To find a crystal with a mean nearest-neighbour distance of 2.325 Å (within 0.030 Å) among 16 crystals that contain antimony, I ran PBE calculations in CP2K, one candidate after another.

For guidance, the table below gives the known mean atomic mass of each candidate.

| candidate | mean atomic mass (u) |
|---|---|
| AlCu2Sb (Pmn2_1) | 69.0 |
| Ga2In2Sb3P (Amm2) | 95.7 |
| Al2GaInSb4 (P-4m2) | 90.7 |
| Ga3In3Sb5P (Cm) | 99.5 |
| Al4Sb2PN (R3m) | 49.6 |
| Zr2Si3Sb (C2/m) | 64.7 |
| MgSb2O6 (P4_2/mnm) | 40.4 |
| Ga2B2Sb2AsP (Pm) | 63.8 |
| ZrCdSbN (P3m1) | 84.9 |
| LaPdBiSb (P4/nmm) | 144.0 |
| In5BiSb4 (R3m) | 127.0 |
| Ga2BSb2As (Imm2) | 78.1 |
| GaIn5SbP5 (P3m1) | 76.7 |
| KNa2SbI6 (P4/m) | 96.8 |
| Al3Sb2P (Cm) | 59.2 |
| Al4Tl4SbAs3P4 (P3m1) | 87.2 |

For crystals that contain antimony, previous results suggest that where the mean atomic mass is higher, the mean nearest-neighbour distance is mostly larger too. I let that guide the search.

1. The search began with LaPdBiSb, giving 3.036 Å.
2. With the result too high, I turned to Ga2BSb2As, which has a lower mean atomic mass (78.1 u), and obtained 2.362 Å.
3. Fitting a straight line to the last two results gives a mean atomic mass of 74.5 u or so for the target. Among the rest, GaIn5SbP5 is closest at 76.7 u, and its value came to 2.570 Å.
4. So GaIn5SbP5 broke the rule of thumb by moving away from the target, and the mean atomic mass isn't all that matters. The search carries on from here. Being above the target, this pointed towards a lower mean atomic mass, so I took Al3Sb2P next, with a mean atomic mass of 59.2 u, and got 2.519 Å.
5. That is too high, so the next candidate had a lower mean atomic mass: MgSb2O6, at 40.4 u. It gave 2.051 Å.
6. Drawing a straight line through the two latest results gives about 51.4 u for the mean atomic mass. Al4Sb2PN, at 49.6 u, is the nearest of the remaining crystals, and its result was 2.327 Å.

So this is the crystal in question, and the search ended after six runs.